For Au5Sn (R32), the question is which strain along [0001] under uniaxial stress gives a density of 17.05 g/cm³, to within 0.01 g/cm³. It is answered with PBEsol calculations in Quantum ESPRESSO 7.5. Only the following settings can be calculated: 0, +0.8, +1.6 and +2.4 %.

Starting at +0.8 % gives 17.09 g/cm³. So far the value is too high. It is known that stretching a crystal usually lowers its density. Accordingly, +1.6 % is tried next and gives 17.05 g/cm³. This meets the target: 17.05 g/cm³ at +1.6 %, after two runs.